Which of 12 sheets that contain phosphorus has an electron affinity of 4.52 eV, to within 0.08 eV? The electron affinity is obtained candidate by candidate from HSE06@PBE calculations in GPAW 26.7.0. The geometries used here come from an earlier relaxation with PBE+D3(BJ).

Values of band gap for the candidates, obtained in earlier calculations, are collected in the table below.

| candidate | form | band gap (eV) |
|---|---|---|
| SiGe5P6 | 2 layers | 1.344 |
| In2PBr | single layer | 0.635 |
| SiGe2P3 | single layer | 2.461 |
| AsPS3 | 4 layers | 2.567 |
| SnP2S6 | 2 layers | 2.123 |
| AsPO4 | 3 layers | 5.868 |
| GeP | 3 layers | 0.988 |
| AlB3P2N2 | single layer | 2.681 |
| SiGeP2 | single layer | 2.386 |
| NbInP2Br2 | single layer | 0.843 |
| LiPH2O2 | single layer | 6.811 |
| ZnPS3 | 2 layers | 3.270 |

Earlier results for sheets that contain phosphorus show that those with a larger band gap mostly have a smaller electron affinity. This trend guides the choice of candidates.

The initial calculation, for SiGe2P3, yields 3.56 eV. A result below the target calls for a crystal with a smaller band gap. The next candidate, NbInP2Br2 (0.843 eV), gives 5.15 eV. The last two results, taken on a straight line, point to a band gap of about 1.484 eV. The closest remaining crystal, SiGe5P6 with 1.344 eV, gives 3.87 eV. By a linear estimate, the target corresponds to a band gap of about 1.090 eV. GeP, whose band gap of 0.988 eV is nearest among the remaining candidates, yields 3.95 eV. The search ended without a match. The results so far and the rule that guided the search place the wanted crystal at a band gap between 0.843 eV and 0.988 eV, but none of the untried candidates lies in that range. The closest result was that of GeP, at 3.95 eV.